## Determination of the biaxial strain in the (0001) plane that sets the mean nearest-neighbour distance of CaPd5 (P6/mmm)

The aim is to find the biaxial strain in the (0001) plane at which CaPd5 (P6/mmm) has a mean nearest-neighbour distance of 2.7164 Å, within 0.0020 Å. The mean nearest-neighbour distance is calculated with r2SCAN in the unnamed plane-wave code. For this search, runs are limited to -1.6, -0.8, 0, +0.8 and +1.6 %.

The first run, at 0 %, gives 2.7294 Å.

-1.6 % is chosen next because the value so far is too high and stretching a crystal usually moves its atoms apart. It gives 2.7030 Å.

The last two runs define a straight line that meets the target at about -0.79 %. At -0.8 %, the nearest setting available, the result is 2.7161 Å.

The result matches 2.7164 Å within the tolerance. The search ends here.